Finding a crystal with a given band gap among crystals of space group R3m

This example searches among 11 crystals of space group R3m. The goal is a band gap of 2.34 eV, within 0.07 eV. Each run calculates one candidate with HSE06 in the unnamed code. Earlier calculations give the formation energy of each candidate. They are listed below.

| candidate | formation energy (eV/atom) |
|---|---|
| Cu3AsSeS3 | -0.259 |
| ScZnAsSe | -0.962 |
| AlGaIn2P4 | -0.449 |
| Zn4CdTeSe4 | -0.759 |
| AlGaIn2N4 | -0.365 |
| AlGaIn2Sb4 | -0.229 |
| Ga3In2N5 | -0.217 |
| ZnCd4Te4Se | -0.620 |
| Zn2Cd2SeS3 | -0.834 |
| ZnInAsTe | -0.476 |
| AlGaIn2As4 | -0.425 |

To choose, we look at earlier results for crystals of space group R3m. There, a smaller band gap mostly goes with a higher formation energy.

We start with AlGaIn2P4. The result is 1.79 eV. The value is below the target. The next candidate should have a lower formation energy. We take ZnCd4Te4Se, whose formation energy is -0.620 eV/atom. The result is 1.26 eV. For ZnCd4Te4Se the value moved the wrong way. The rule of thumb fails here. The formation energy alone does not decide the result. We continue. We are too low. A crystal with a lower formation energy should help. Zn2Cd2SeS3 has -0.834 eV/atom and gives 2.17 eV. By a linear estimate, the target needs a formation energy of about -0.874 eV/atom. The nearest crystal left is ScZnAsSe, with -0.962 eV/atom. Its value is 2.30 eV. This crystal is the one we were looking for.